We want to find the strain along [100] under uniaxial stress at which the minimum direct gap of Ba2LaNbO6 (C2/m) comes to 3.686 eV, to within 0.004 eV, and use r2SCAN calculations in the unnamed code for this purpose. We cannot choose the setting freely, because runs are possible only at -2, -1, 0, +1 and +2 %.

The search begins at +2 %, where the value is 3.665 eV. Since the first run, made at the end of the range, gave a value that was too low, every setting that could raise it lies on the same side. We take +1 % next and find 3.688 eV. Since this lies within the tolerance, no further runs are needed. In total the search took two runs.